This section follows a search for the pressure at which the mean nearest-neighbour distance of SrSiO3 (cubic perovskite) equals 1.9636 Å within 0.0020 Å, using PBEsol+D3 in SIESTA 5.4.2. It is worth keeping in mind that the runs are limited to a fixed set of settings, namely 0, 5, 10 and 15 GPa.

At 10 GPa, the starting point, the result is 1.9495 Å. As pressure usually brings the atoms closer together, and the present value is too low, the search moves towards 0 GPa. With this setting we obtain 1.9767 Å.

The linear estimate from the last two runs is about 4.8 GPa. The nearest available setting is 5 GPa, and there the value is 1.9625 Å. With this value inside the tolerance, the search is complete after three runs.